Using PBE in VASP 6.6.1, we look for the share of Zn replaced by Mg that gives ZnO (P4_2/mnm) a band gap of 2.459 eV, within 0.100 eV. We are restricted to the settings 0, 25, 50, 75 and 100 %, since these are the only ones for which calculations can be run.

The first run, at 100 %, gives 3.380 eV. The first run used a setting at one end of the available range, and its value came out too high. Only the settings on one side of it therefore remain, and the next is 75 %, which gives 2.471 eV. That is within the tolerance, and the search stops here.